The mean nearest-neighbour distance of Al3InAs4 (P-43m) is to reach 2.5062 Å within 0.0008 Å. The strain along [110] under uniaxial stress needed is found by calculations with PBE in VASP. The available settings are limited to -1, -0.5, 0, +0.5 and +1 %.

At 0 % the value is 2.5122 Å. The result is too high, and stretching a crystal usually moves its atoms apart. The search therefore continues with −0.5 %, giving 2.5083 Å. The last two runs, joined by a straight line, put the target near −0.77 %. At −1 %, the closest setting available: 2.5045 Å. No setting meets the target of 2.5062 Å. The neighbouring settings −1 % and −0.5 % bracket it, but neither is within tolerance. Closest is −1 % with 2.5045 Å. A linear interpolation reaches the target at about −0.78 %.

Runs in chronological order:

\begin{tabular}{lr}
\hline
strain (\%) & mean nearest-neighbour distance (Å) \\
\hline
0 & 2.5122 \\
-0.5 & 2.5083 \\
-1 & 2.5045 \\
\hline
\end{tabular}